Finding the share of Ta replaced by Ag that gives Ta5W3 (Im-3m) a chosen density

What share of Ta replaced by Ag gives Ta5W3 (Im-3m) a density of 14.372 g/cm³, within 0.200 g/cm³? PBE calculations in VASP 6.6.1 provide the answer. The choice is limited to 0, 60, 80 and 100 %, since runs are possible only there.

The first result, at 100 %, is 13.361 g/cm³. Too low at the end of the range: the first run leaves only one side to search. Running 80 % next gives 14.262 g/cm³. The search therefore ends, since the result is within the tolerance.